At which strain along [0001] under uniaxial stress does the Fermi velocity of CoPtO2 (R-3m) come to 5.25 ×10⁵ m/s, to within 0.06 ×10⁵ m/s? Calculations with PBEsol in SIESTA are used to answer this. Calculations are available only at the following settings: 0, +1, +2 and +3 %.

The search begins at 0 %, where the result is 6.48 ×10⁵ m/s. At the extreme setting used first, the value was too high. This leaves only the settings on one side to be tried. The run at +1 % gives 6.00 ×10⁵ m/s. A linear estimate based on the last two results places the target near +2.6 %. The closest setting that can be used is +3 %, and it yields 5.27 ×10⁵ m/s. This value meets the target of 5.25 ×10⁵ m/s within the tolerance, which concludes the search.